Which of these 16 crystals that contain bismuth has a minimum direct gap of 0.958 eV, within 0.100 eV? The minimum direct gap is calculated with GLLB-SC in GPAW 26.7.0, one candidate at a time. The crystal structures were relaxed with PBE+D3(BJ) before these calculations. Each candidate's mean atomic mass is already available, as listed here.

| candidate | mean atomic mass (u) |
|---|---|
| BiSbSe3 (C2/m) | 114 |
| BiSbI6 (P312) | 137 |
| PbBi4Te7 (P-3m1) | 161 |
| BiI (C2/m) | 168 |
| BiSbTe3 (C2/m) | 143 |
| Bi3SbTe4Se2 (Pm) | 142 |
| Ta2BiPS4O4 (Cm) | 66 |
| Bi2Te2Se (R-3m) | 150 |
| Bi2Te2Se (R3m) | 150 |
| YBiTeO2 (I4mm) | 91 |
| Bi2Se3 (R-3m) | 131 |
| CuBiSbCl (P3m1) | 107 |
| BiSbS3 (C2/m) | 85 |
| Bi2Sb2Te5Se (Pm) | 138 |
| BiSb3Te3S3 (Cm) | 105 |
| BiSBr (Pnma) | 107 |

As a guide, earlier results show that crystals that contain bismuth with a higher mean atomic mass mostly have a smaller minimum direct gap.

A first calculation for BiSBr yields a minimum direct gap of 3.428 eV.

To bring the value down, a crystal with a higher mean atomic mass is needed. BiI, with a mean atomic mass of 168 u, gives 1.025 eV.

So this is the crystal in question, and the search stops after two runs.